The task is to find the pressure at which AlGaBN3 (P3m1) has a minimum direct gap of 4.843 eV, to within 0.020 eV. The calculations use HSE06 in VASP 6.6.1. Keep in mind that the structures were not relaxed with the same method: the relaxation was done with PBEsol. We can only run the calculation at the following settings: 0, 2.5, 5, 7.5 and 10 GPa.

The starting run at 2.5 GPa comes out at 4.811 eV. We are below the target and need a second point to find the direction. At 7.5 GPa the result is 4.959 eV. The runs at 2.5 GPa and 7.5 GPa enclose the target. The next one, at 5 GPa, gives 4.887 eV. Neither 2.5 GPa nor 5 GPa comes within the tolerance, although the target of 4.843 eV lies between their results. The closest is 2.5 GPa, with 4.811 eV. A straight line between the two results reaches 4.843 eV at about 3.6 GPa.